For 17 crystals of space group R3m I look for a maximum zone-centre phonon frequency without LO shift of 434 cm⁻¹, allowing 20 cm⁻¹. The maximum zone-centre phonon frequency without LO shift is calculated in the unnamed code with PBEsol, one candidate after another.

From earlier calculations, the candidates have the bulk moduli shown here.

| candidate | bulk modulus (GPa) |
|---|---|
| ScInCdO4 | 146.52 |
| Al5Sb3P2 | 62.67 |
| Zn5Cd2Te6S | 48.61 |
| Al7Sb2As4P | 66.85 |
| MgSnAsP | 50.23 |
| SnPbSeS | 57.15 |
| CdCu3SiSnO8 | 142.00 |
| Li4InAg2Bi | 48.40 |
| CuSiAsS | 86.57 |
| B5SbAs3P | 135.41 |
| ScZnAsSe | 57.05 |
| In7Sb6As | 44.21 |
| NbVCS | 204.72 |
| Al2GaInSb4 | 49.88 |
| CuGeAsTe | 64.44 |
| Ga3B2P5 | 104.96 |
| MgZnO2 | 131.21 |

I choose candidates with the help of earlier results for crystals of space group R3m: in these, the bulk modulus and the maximum zone-centre phonon frequency without LO shift mostly rise together, so a higher bulk modulus points to a higher maximum zone-centre phonon frequency without LO shift.

1. The first candidate is MgZnO2, and its maximum zone-centre phonon frequency without LO shift comes out as 539 cm⁻¹.
2. The value exceeds the target. Next comes Ga3B2P5, with a lower bulk modulus of 104.96 GPa, and it gives 750 cm⁻¹.
3. Contrary to the rule of thumb, Ga3B2P5 lands further from the target. The bulk modulus evidently does not decide everything, and the search goes on. Since the result lies above the target, I choose a candidate with a lower bulk modulus. It is In7Sb6As (44.21 GPa), and the result is 203 cm⁻¹.
4. Drawing a straight line through the two latest results, I expect the target at a bulk modulus of roughly 69.86 GPa. Among those left, Al7Sb2As4P, at 66.85 GPa, is nearest, and I obtain 427 cm⁻¹.

This crystal meets the target of 434 cm⁻¹, so the search ends here.